Among 10 crystals of space group P6_3/mmc, we looked for one with a band gap of 2.804 eV, allowing 0.100 eV, and evaluated the candidates one by one with r2SCAN in VASP. The geometries used here come from earlier relaxations with PBEsol. For each candidate the mean atomic mass was known beforehand, as the table shows.

```
candidate,mean atomic mass (u)
LiO,11
TaCr2,95
AlInS3,48
Ti2AlC,34
AlInO3,38
HgP2,88
SnPb3,185
Ti3In,65
AlInSe3,76
PbHCl,81
```

For crystals of space group P6_3/mmc, earlier results show a smaller band gap mostly where the mean atomic mass is higher, so this trend guides the search.

The search began with HgP2, with a result of 0.333 eV.

The result is under the target, so the next choice was LiO, with its lower mean atomic mass of 11 u. It gives 2.849 eV.

With this the target of 2.804 eV is met within the tolerance, and this crystal is the answer.